Our target is an elastic constant C33 of 75.4 GPa, with a tolerance of 7.0 GPa. The candidates are 13 crystals that contain scandium. We compute their elastic constants C33 one by one with SevenNet-0 in SevenNet. Earlier calculations give the volume per atom of each candidate. The table below lists these values.

\begin{tabular}{lrr}
\hline
candidate & structure & volume per atom (Å³) \\
\hline
LaSc2AlO6 & P-3m1 & 13.34 \\
Sc3C2I & P-3m1 & 16.72 \\
Lu5Sc3Te & P-62m & 26.95 \\
ScZn4InO7 & P6\_3/mmc & 12.84 \\
Sc2PdPtBi2 & R3m & 23.20 \\
ScMn3Fe3Sn6 & P6mm & 17.51 \\
LuSc2AlO6 & R3 & 11.52 \\
YScAl2As4 & I4/mmm & 21.39 \\
ScAl2RuO6 & R3 & 9.91 \\
YScAlN3 & P3m1 & 11.60 \\
Y2ScBiO6 & R3 & 14.70 \\
Sc2GaInS6 & R3 & 21.04 \\
ScAgGe2O6 & R-3 & 14.18 \\
\hline
\end{tabular}

For crystals that contain scandium, earlier results link the volume per atom to the elastic constant C33. A larger volume per atom mostly comes with a lower elastic constant C33. The search follows this trend.

A first calculation for LaSc2AlO6 yields an elastic constant C33 of 220.3 GPa. The result exceeds the target. The next candidate should have a larger volume per atom. We take Sc2PdPtBi2, whose volume per atom is 23.20 Å³, and obtain 120.1 GPa. Too high. Next comes Lu5Sc3Te, with a larger volume per atom of 26.95 Å³. It yields 78.9 GPa. The result agrees with the target 75.4 GPa within the tolerance. The search ends with this crystal after three runs.